Our question: at what biaxial strain in the (010) plane does the minimum direct gap of HfO2 (P2_1/c) reach 4.290 eV, within 0.010 eV? We answer it with PBE calculations in VASP. Keep in mind that we cannot pick any setting we like. Runs exist for -4.5, -3, -1.5 and 0 % and nothing else.

We begin with a run at 0 %. It returns 4.069 eV. We started at the extreme setting. The value was too low. So we can only move in one direction, and -3 % comes next. It gives 4.243 eV.

Draw a straight line through the last two runs. It reaches the target at about -3.8 %. The nearest available setting is -4.5 %. It gives 4.293 eV. This is within the tolerance, and the search ends. In total we made three runs.